The aim of this part was to find the pressure at which the volume per atom of Al4P2TeSe (Fmm2) reached 20.0 Å³, within 0.1 Å³. To answer this, calculations were run with PBEsol in GPAW 26.7.0. The only settings at which runs could be carried out were 0, 1.5, 3 and 6 GPa.

A first run was made at 3 GPa. It gave 19.3 Å³.

At this point the value was too low. From physics, pressure lowers the volume per atom. Following this, 0 GPa was run next and gave 20.8 Å³.

A straight line through the last two runs reached the target at about 1.6 GPa. The nearest available setting was 1.5 GPa, which gave 20.0 Å³.

This result was close enough to the target of 20.0 Å³, and the search was stopped after three runs.